# Screening crystals of space group Amm2 for a target mean nearest-neighbour distance

Among 9 crystals of space group Amm2, we look for a mean nearest-neighbour distance of 2.14 Å, allowing 0.02 Å. Candidates are calculated one after another with PBEsol in VASP. For all candidates, the mean atomic mass is known in advance:

```
candidate,mean atomic mass (u)
Na2TaNbO6,42
Ni3Pd2IrSi3,74
Cu4Hg2GeSnS8,69
ScBAs2,51
MgZnO2,30
ZrTaNbN3,68
Na4CrSO8,22
Zr3SiO8,36
CaHf2PbO6,70
```

For crystals of space group Amm2, earlier results suggest that the mean nearest-neighbour distance is mostly larger where the mean atomic mass is higher, and the search follows this trend.

1. Our first calculation, for Cu4Hg2GeSnS8, yields 2.32 Å.
2. The result is above the target. Next is ScBAs2, with a lower mean atomic mass of 51 u, giving 2.15 Å.

The search ends here, since this crystal is the one that matches 2.14 Å.